Calculations with PBE, performed in GPAW, are used to find the biaxial strain in its plane that brings the minimum direct gap of Bi4Te3Se3 (single layer) to 1.22 eV within 0.01 eV. Only the settings 0, +0.75, +1.5 and +2.25 % could be sampled in the runs.

The first calculation, at 0 %, gives 1.28 eV. With the first run placed at the extreme setting and its value too high, all remaining candidates lay on one side. Of these, +1.5 % was calculated next and yielded 1.17 eV.

The straight line through the two latest values crosses the target at roughly +0.82 %. Accordingly, +0.75 % is chosen as the nearest available setting, and 1.22 eV is obtained. The target value, 1.22 eV, is thus reached within the tolerance, and the search was stopped.